The aim here is to find the biaxial strain in its plane at which Bi2Sb4Te6Se3 (single layer) attains a minimum direct gap of 0.830 eV, to within 0.020 eV. The answer comes from calculations with PBEsol, run in FLEUR. Relaxation of the crystal structures preceded these calculations and was carried out with PBE. Calculations are available only at the following settings: 0, +1, +2 and +4 %.

The search begins at 0 %, where the result is 0.928 eV.

With the extreme setting of the first run giving too high a result, every remaining candidate lay on a single side of it. Of these, +1 % was tried next, and the calculation returned 0.818 eV. With this result inside the tolerance, the search is complete after two runs.